### Setting the minimum direct gap of BN (P6_3/mmc) by isotropic strain

This search finds the isotropic strain that gives BN (P6_3/mmc) a minimum direct gap of 4.55 eV, within 0.01 eV. Each run is a PBE+D3(BJ) calculation in the unnamed plane-wave code. No setting other than 0, +0.6, +1.2, +1.8 and +2.4 % can be run.

A first calculation at +2.4 % returns 4.46 eV.

The opening run, at an extreme setting, gave too low a value. That leaves settings on a single side. Next is +1.2 %, with a result of 4.55 eV. The value falls within the tolerance, and no further runs are needed.